Search over the share of Ge replaced by Sn for a desired density of Ge (diamond)

The target is a density of 5.571 g/cm³ for Ge (diamond), to within 0.020 g/cm³. Runs with PBEsol in VASP at different values of the share of Ge replaced by Sn are used to locate it. We were able to run the calculations at 0, 37.5, 50, 87.5 and 100 %, and at no other settings.

A first calculation at 0 % gives a value of 5.288 g/cm³. Since the value from the first run is too low and that run already used the end of the range, every remaining candidate lies on one side. The next candidate, 37.5 %, gives 5.511 g/cm³. From a straight line through the latest two values, the target falls at roughly 48 %. Running the nearest setting, 50 %, gives 5.562 g/cm³. This lies within the tolerance, which completes the search.